Goal: pick, from 12 crystals that contain hafnium, a crystal with a formation energy of -0.759 eV/atom within 0.100 eV/atom. The formation energy comes from r2SCAN runs in VASP, one candidate at a time. Each candidate's mean atomic mass is already known and appears below.

| candidate | structure | mean atomic mass (u) |
|---|---|---|
| HfTa2NbC4 | C2/m | 85 |
| HfFe2PbO6 | R32 | 59 |
| HfNb3O8 | Imm2 | 49 |
| ZrHf2Ge2O10 | R3m | 50 |
| ZrHfSi3 | Cc | 71 |
| Hf8C5 | R-3m | 114 |
| HfRhAs | half-Heusler | 119 |
| HfRhSn | P-62m | 133 |
| La4HfTi3O14 | R-3m | 50 |
| ZrHfO4 | P4/nbm | 56 |
| ZrHfO4 | I4_1/amd | 56 |
| HfNiGe | half-Heusler | 103 |

Among crystals that contain hafnium, those with a higher mean atomic mass mostly have a higher formation energy, according to earlier results. We use this to choose the next candidate.

1. First, HfNb3O8 yields -3.072 eV/atom.
2. Too low. The next choice is HfNiGe, with a higher mean atomic mass of 103 u, and it returns -0.819 eV/atom.

This crystal meets the target of -0.759 eV/atom, so the search ends after two runs.